# Finding the strain along [1-100] under uniaxial stress that gives SnS2 (R-3m) the wanted minimum direct gap

Question: at which strain along [1-100] under uniaxial stress does SnS2 (R-3m) reach a minimum direct gap of 0.74 eV, to within 0.02 eV? The answer comes from rVV10 calculations run in the unnamed code. The available runs cover 0, +1.5, +3 and +4.5 %, and nothing in between or beyond.

Starting at 0 %, we get 1.18 eV. An extreme setting was tried first. The value there is too high. Only one direction is left open. Setting +1.5 % is run next. It yields 1.03 eV.

The last two points, joined by a straight line, hit the target at about +4.4 %. At +4.5 %, the nearest setting on offer, the result is 0.75 eV. That is within the tolerance, so the search stops here.